We looked for a crystal with an entropy at 298 K of 32.40 J/(K·mol of atoms), within 0.70 J/(K·mol of atoms), among 10 crystals that contain hafnium. Each candidate was calculated in turn with PBEsol in VASP 6.6.1.

The table below lists the volume per atom of the candidates, taken from earlier calculations.

<table>
<tr><th>candidate</th><th>structure</th><th>volume per atom (Å³)</th></tr>
<tr><td>Hf4Si3GeS4</td><td>I-42m</td><td>16.32</td></tr>
<tr><td>ZrHf3O8</td><td>I-42m</td><td>10.87</td></tr>
<tr><td>Hf2VB6</td><td>R-3m</td><td>9.13</td></tr>
<tr><td>HfRh3</td><td>Cu3Au type</td><td>14.70</td></tr>
<tr><td>HfTaC2</td><td>P4/mmm</td><td>11.51</td></tr>
<tr><td>HfTiNi2Sn2</td><td>P-4m2</td><td>17.62</td></tr>
<tr><td>ZrHfGe2</td><td>P4/mmm</td><td>19.57</td></tr>
<tr><td>ZrHf3Ni4Sn4</td><td>P-43m</td><td>18.39</td></tr>
<tr><td>HfSi2SnO8</td><td>Cmmm</td><td>10.03</td></tr>
<tr><td>ScHfNi4Si4</td><td>Cmmm</td><td>13.38</td></tr>
</table>

The selection was guided by earlier results for crystals that contain hafnium, in which the entropy at 298 K was mostly higher where the volume per atom was larger.

1. A first calculation, for ScHfNi4Si4, gave an entropy at 298 K of 25.17 J/(K·mol of atoms).
2. Too low a value led to Hf4Si3GeS4, whose volume per atom of 16.32 Å³ was larger. The calculation gave 26.00 J/(K·mol of atoms).
3. The value lay below the target. The next candidate therefore had a larger volume per atom: ZrHfGe2, with 19.57 Å³, which gave 32.34 J/(K·mol of atoms).

This crystal was therefore the one sought, and the search ended after three runs.